In this example, the question is at which pressure the lattice parameter c of LaYIn2O6 (P3m1) reaches 11.3682 Å, within 0.0200 Å. To answer it, we run calculations with CHGNet 0.3.0 in the chgnet package. You cannot pick any value you like here. Runs are possible at 0, 3, 6 and 9 GPa, and at no other settings.

As a first run, we take 6 GPa. This gives 11.4982 Å. So far the value is too high. Since pressure usually shortens the lattice parameters, the next setting should lie on the side this points to, so we try 9 GPa. It gives 11.3573 Å. This result is close enough to the target of 11.3682 Å, and the search stops here after two runs. An interpolation between the runs suggests that exactly 11.3682 Å lies at about 8.77 GPa.